The mean nearest-neighbour distance of Li2SiPb (P6_3/mmc) should come to 2.716 Å (tolerance 0.004 Å). The pressure is varied, and each setting is calculated with CHGNet 0.3.0 in the chgnet package. The available settings are 0, 0.5, 1 and 2 GPa, and no others can be run.

Run 1, at 0 GPa, yields 2.729 Å.

Current value too high. As pressure usually brings the atoms closer together, 1 GPa is the setting to try now. It gives 2.691 Å.

A straight line through the last two runs reaches the target at about 0.34 GPa. The nearest available setting is 0.5 GPa, which gives 2.708 Å.

Search ends without a match. 0 GPa and 0.5 GPa are adjacent settings, and 2.716 Å falls between their results. Neither is within the tolerance. The nearer one is 0.5 GPa, with 2.708 Å. Linear interpolation puts the target at about 0.31 GPa.